The question is at which strain along [100] under uniaxial stress the volume per atom of BaIF (P4/nmm) reaches 27.831 Å³, within 0.007 Å³. Calculations with PBEsol in VASP 6.6.1 answer it. Runs are available only at the following settings: -0.8, 0, +0.8 and +1.6 %.

A first calculation at 0 % yields 27.738 Å³. It is known that stretching a crystal usually gives it more volume. The value reached so far is too low. The next run therefore uses +1.6 %. Its result is 27.834 Å³. This value counts as a match for the target of 27.831 Å³. The search ends here. By interpolation, the value of 27.831 Å³ lies at about +1.550 %.